This section determines the biaxial strain in the (100) plane at which GeO2 (rutile) has a minimum direct gap of 2.05 eV, to within 0.04 eV, using optB88-vdW calculations in VASP. I took the structures from an earlier relaxation with PBEsol. Only a fixed set of settings could be run, namely -3.6, -2.4, -1.2 and 0 %.

My first calculation was made at -1.2 % and gave 1.75 eV.

Too low a value and no indication of direction led to a second run, at -3.6 %, which yielded 2.42 eV.

A straight line through the last two runs reaches the target at about -2.3 %. The nearest available setting is -2.4 %, and it gave 2.07 eV.

The result meets the target of 2.05 eV within the tolerance, which ended the search after three runs.